## Share of As replaced by Sb needed for a chosen mean nearest-neighbour distance in Al4As3P (Pmm2)

Target: a mean nearest-neighbour distance of 2.48 Å for Al4As3P (Pmm2), within 0.01 Å. I vary the share of As replaced by Sb and calculate with PET-OMAD-S, using UPET. The available settings are 0, 33.3, 66.7 and 100 %, and nothing in between.

The first run, at 0 %, gives 2.42 Å. Since the first run sat at an extreme setting and gave too low a value, only one direction is left to search. The next run used 33.3 %. It gave 2.45 Å. A straight line through the last two runs reaches the target at about 67 %. The nearest setting available is 66.7 %, which gives 2.48 Å. This result is within the tolerance, so no further runs are needed.